Search among films with (11-20) faces for a target surface energy

Among 11 films with (11-20) faces, we looked for a surface energy of 1.1 J/m² to within 0.1 J/m², calculating one candidate at a time with r2SCAN in the unnamed plane-wave code.

Earlier calculations had given the mean nearest-neighbour distance for every candidate, as shown in the following table.

| candidate | crystal structure | film | mean nearest-neighbour distance (Å) |
|---|---|---|---|
| NbSiC2(11-20) | R3m | 9.6 Å | 1.907 |
| SiC(11-20) | R3m | 7.7 Å | 1.751 |
| Pb5Te3Se2(11-20) | R-3m | 8.9 Å | 2.962 |
| Al2SbP(11-20) | P3m1 | 10.2 Å | 2.420 |
| Sb(11-20) | R-3m | 6.6 Å | 2.773 |
| Li2TaSbO6(11-20) | R-3 | 10.4 Å | 1.920 |
| Cd3Hg2Se2S3(11-20) | R3m | 8.6 Å | 2.514 |
| In3AsP2(11-20) | P3m1 | 6.3 Å | 2.552 |
| BaSi2(11-20) | CdI2 type | 10.2 Å | 2.736 |
| LaYO3(11-20) | P-3m1 | 3.8 Å | 2.183 |
| ZnSe(11-20) | wurtzite | 8.0 Å | 2.394 |

The choice followed earlier results for films with (11-20) faces, in which a larger mean nearest-neighbour distance was mostly accompanied by a lower surface energy.

1. The first candidate was Pb5Te3Se2(11-20), and its surface energy came out as 0.3 J/m².
2. The result fell short of the target, so we went to Cd3Hg2Se2S3(11-20), whose mean nearest-neighbour distance of 2.514 Å is smaller. It gave 0.3 J/m².
3. Since the result was too low, we chose LaYO3(11-20), with a smaller mean nearest-neighbour distance (2.183 Å). Its result was 1.1 J/m².

So this was the crystal in question, found after three runs.